Which of these 13 crystals that contain boron reaches a shear modulus of 92 GPa (within 6 GPa)? We check one candidate after another with r2SCAN calculations in the unnamed plane-wave code.

We start from the volume per atom of the candidates, which earlier calculations have already provided.

```
candidate,structure,volume per atom (Å³)
BaInBO3F2,P-62c,13.3
AlBP2,P-4m2,15.9
Ti2AlB,P6_3/mmc,15.0
B6AsN5,Cm,7.1
LuYB4C4,P4/m,10.0
MgB2,P6/mmm,9.5
TaB2,P6/mmm,9.1
InBSbP,R3m,21.9
WMoB,P3m1,12.9
MnB,I4_1/amd,8.4
CaB6,Pm-3m,10.1
BPO4,I-4,10.5
Mo2BAs,P-6m2,13.5
```

For crystals that contain boron, earlier results suggest that the volume per atom and the shear modulus tend to move in opposite directions: a larger volume per atom mostly means a lower shear modulus. That guides which candidate to try.

The first candidate, BPO4, gives 66 GPa.

To bring the value up, we choose a crystal with a smaller volume per atom, namely TaB2 (9.1 Å³). The result is 209 GPa.

Drawing a straight line through the last two points, the target should be near a volume per atom of 10.2 Å³. We take CaB6 (10.1 Å³), the nearest one left, and get 92 GPa.

So this crystal matches within the tolerance, and the search stops here.